# Finding the shear strain between [100] and [001] that gives La5Si3 (I4/mcm) the mean nearest-neighbour distance we want

The question here is simple: which shear strain between [100] and [001] gives La5Si3 (I4/mcm) a mean nearest-neighbour distance of 2.964 Å, to within 0.001 Å? We answer it step by step with PBEsol calculations in GPAW. Each calculation has to use one of the settings listed here: 0, +1.2, +2.4 and +3.6 %.

At 0 %, the first run comes out at 2.974 Å. Our first run sat at one end of the range of settings, and the value it gave was too high. The only way forward is towards the other end, so we try +2.4 % next and obtain 2.970 Å. We are getting closer, but not yet there. Going further, to +3.6 %, gives 2.964 Å. This lies within the tolerance, so the search is finished after three runs.

The table below lists every run described above, in the order in which they were carried out.

```
strain (%)  mean nearest-neighbour distance (Å)
0                                         2.974
2.4                                       2.970
3.6                                       2.964
```